The aim is to identify which of 10 crystals of two elements has an elastic constant C12 of 189 GPa, within 5 GPa. The elastic constant C12 is calculated for one candidate at a time with PET-OMAD-S in UPET.

Earlier calculations provide the volume per atom for every candidate, as shown below.

| candidate | structure | volume per atom (Å³) |
|---|---|---|
| NiSi2 | fluorite | 13.1 |
| MoN2 | P6_3/mmc | 9.3 |
| TlPd3 | I4/mmm | 16.1 |
| RhTe | NiAs type | 19.7 |
| Ta4B3 | R3m | 13.1 |
| SiSn9 | R3m | 33.2 |
| ScRh3 | Cu3Au type | 14.5 |
| RhSn | NiAs type | 18.7 |
| Te3Se5 | Pm-3m | 25.0 |
| BeS | wurtzite | 14.2 |

For crystals of two elements, earlier results indicate that the elastic constant C12 is mostly lower where the volume per atom is larger. The candidates are chosen on this basis.

1. The search begins with BeS, giving 54 GPa.
2. As the last result is too low, MoN2, with a smaller volume per atom (9.3 Å³), was calculated next and gave 188 GPa.

The target of 189 GPa is thereby met within the tolerance, and this crystal is identified as the one sought.